The aim is to find the strain along [0001] under uniaxial stress at which Si5Ge5Sn2C2 (R3m) attains a density of 4.599 g/cm³, to within 0.005 g/cm³. Calculations with PET-MAD-S 1.6 in UPET provide the answer. Only the settings -2, -1, 0, +1 and +2 % enter the calculations, so the answer must come from among them.

At 0 %, the first calculation yields 4.579 g/cm³.

The search now has a value that is too low. Because stretching a crystal usually lowers its density, it turns to −2 %, and this run produces 4.626 g/cm³.

Drawing a straight line through the two latest results puts the target near −0.9 %. At −1 %, the closest setting on offer, the result is 4.602 g/cm³.

The value now falls within the tolerance, which ends the search after three runs.